At which biaxial strain in the plane normal to [001] does TiB2 (P6/mmm) attain a pressure of 15.6 GPa within 1.0 GPa? I address this question with LDA in the unnamed plane-wave code. I could only run calculations at -3, -2.5, -2, -1.5, -0.5, +0.5, +1, +1.5, +2, +2.5 and +3 %, so the answer is restricted to these settings.

I start at -0.5 % and obtain 2.4 GPa.

At this point my result was too low. It is known that stretching a crystal lowers the pressure in it, so the next setting I chose was -2.5 %, and it yielded 13.2 GPa.

Following a straight line through the last two runs, the target should lie near -2.94 %. The nearest available setting, -3 %, gives 16.2 GPa.

This is close enough to 15.6 GPa to meet the tolerance, and I stopped there.